### Share of Ge replaced by Si needed for a given volume per atom in GeSn (R3m)

Which share of Ge replaced by Si gives GeSn (R3m) a volume per atom of 28.74 Å³, to within 0.09 Å³? GFN1-xTB runs in tblite 0.8.0 settle this. Only the settings 0, 40, 60, 80 and 100 % are available for runs.

First run: 40 %, giving 28.19 Å³.

The result falls short of the target. A second run, at 0 %, shows the direction and gives 28.73 Å³.

The result is close enough to 28.74 Å³, and the search is complete after two runs.